### The effective electron mass across crystals that contain phosphorus: a search for a set value

The aim is to identify, among 10 crystals that contain phosphorus, a crystal whose effective electron mass is 0.156 mₑ within 0.020 mₑ. Candidates are calculated sequentially with PBEsol, using Quantum ESPRESSO 7.5. Earlier calculations give the following values of band gap for the candidates.

| candidate | band gap (eV) |
|---|---|
| Sr3P2O8 (R-3m) | 5.59 |
| Ca2PCl (R-3m) | 1.33 |
| AlIn4SbAs2P2 (C2) | 0.33 |
| Zn2SiGeP4 (I-4) | 1.04 |
| SrLiGaP2 (I-4m2) | 0.66 |
| In5BP6 (Cm) | 0.57 |
| VIn2PO8 (Amm2) | 2.86 |
| Ca4AsPO (P4/mmm) | 1.13 |
| Ga3AsP2O12 (C2) | 3.72 |
| GaInAsP (I2_12_12_1) | 0.37 |

For crystals that contain phosphorus, earlier results indicate that the effective electron mass is mostly larger where the band gap is larger. This trend is used to select the next candidate.

The first calculation, for Ga3AsP2O12, gives 0.593 mₑ. With the value too high, the next choice is AlIn4SbAs2P2, whose band gap of 0.33 eV is smaller. The calculation gives 0.031 mₑ. A straight line through the last two results places the target at a band gap of about 1.08 eV. Of the remaining candidates, Zn2SiGeP4 comes closest, at 1.04 eV, and gives 0.483 mₑ. From the last two results, a linear estimate locates the target at a band gap of about 0.53 eV. In5BP6, at 0.57 eV, is the closest candidate left and gives 0.078 mₑ. The last two results, taken on a straight line, reach the target at a band gap of approximately 0.66 eV. The candidate closest to this value is SrLiGaP2 (0.66 eV), for which the result is 0.313 mₑ. The search concludes with no crystal identified. By the guiding rule and the values obtained in five runs, the band gap of the wanted crystal should lie between 0.57 eV and 0.66 eV. Among the candidates not yet tried, none has a band gap in that range. Of the results, In5BP6 came closest, at 0.078 mₑ.